A survey of crystals that contain tantalum for a chosen formation energy

Out of 13 crystals that contain tantalum, we look for a crystal whose formation energy comes to -2.95 eV/atom, allowing 0.10 eV/atom. Its formation energy is computed candidate by candidate with r2SCAN in the unnamed plane-wave code.

The table below lists, for each candidate, the mean nearest-neighbour distance obtained in earlier calculations.

| candidate | structure | mean nearest-neighbour distance (Å) |
|---|---|---|
| Ba2TaBiO6 | C2/m | 2.171 |
| Ta4SiC3 | P6_3/mmc | 2.262 |
| TaIr3 | Cu3Au type | 2.756 |
| Ta3AlC | Pm-3m | 2.311 |
| TiTa | P-3m1 | 2.880 |
| HfTa2Nb2N5 | I4/mmm | 2.191 |
| TaNb3P2N2 | Pm | 2.199 |
| TiTa2N | P4/nmm | 2.220 |
| TaAlCu | Imma | 2.601 |
| Ta3VN4 | P-6m2 | 2.177 |
| TiTaAl2 | C2/m | 2.810 |
| Ba2TaGaO6 | P4/mmm | 2.141 |
| TaNbW2 | F-43m | 2.792 |

In earlier results for crystals that contain tantalum, a larger mean nearest-neighbour distance has mostly been accompanied by a higher formation energy. We use this trend to decide which of the candidates to examine.

1. For the first candidate, TaIr3, the formation energy is found to be -0.74 eV/atom.
2. Since the value lies above the target, we turn to a crystal with a smaller mean nearest-neighbour distance, namely Ba2TaGaO6 with 2.141 Å, and obtain -2.98 eV/atom.

This is within the tolerance around the target of -2.95 eV/atom, so the crystal sought has been found.